The task is to find the thickness of a film with (11-20) faces at which the work function of ZrTiN2 (R-3m) reaches 2.98 eV, within 0.02 eV. PBEsol calculations in Quantum ESPRESSO provide the answer. We can run calculations only at 4.7, 6.2, 7.8 and 9.3 Å.

A first calculation at 7.8 Å returns 2.85 eV. The value falls short of the target. A single run gives no direction, so we try 4.7 Å next and get 3.10 eV. With the target bracketed by 4.7 Å and 7.8 Å, the next setting is 6.2 Å. It returns 2.99 eV. That meets the target of 2.98 eV within the tolerance, and the search stops.